## Candidates among crystals that contain oxygen for a required band gap

The question is which of 11 crystals that contain oxygen has a band gap of 1.25 eV, within 0.10 eV. Candidates were calculated one after another with PBEsol+D3(BJ) using GPAW 26.7.0. Before the present calculations, all structures had been relaxed using r2SCAN. The mean atomic mass of each candidate is already known and is listed below.

| candidate | mean atomic mass (u) |
|---|---|
| Al2CuO4 (spinel) | 25.93 |
| GeSn3O8 (Immm) | 46.40 |
| Zn3SO2 (Cmc2_1) | 43.37 |
| ZnCO3 (R-3c) | 25.08 |
| Zn4SiSnO8 (F-43m) | 38.31 |
| Ba2ZnCuO4 (P4/mmm) | 58.45 |
| Si3SnO8 (P-4m2) | 27.58 |
| CuSn2O3 (Cmm2) | 58.16 |
| SrCaO2 (P4/mmm) | 39.92 |
| AgGeBO4 (I-4) | 36.47 |
| Zn2CdCuO4 (P3m1) | 46.34 |

Earlier results for crystals that contain oxygen show that those with a higher mean atomic mass mostly have a smaller band gap. This relation was used to guide the choice of candidates.

For SrCaO2, the first candidate, the calculation gave 3.30 eV. The target having been exceeded, CuSn2O3 was chosen for its higher mean atomic mass of 58.16 u. Its calculation gave 0.00 eV. This result is too low, so a candidate with a lower mean atomic mass was taken next: Zn2CdCuO4, with a mean atomic mass of 46.34 u. It gave 0.00 eV. Too low a result led to the choice of a crystal with a lower mean atomic mass, namely Zn3SO2 (43.37 u), which yielded 1.23 eV. The search was accordingly concluded, this crystal being the one that was looked for.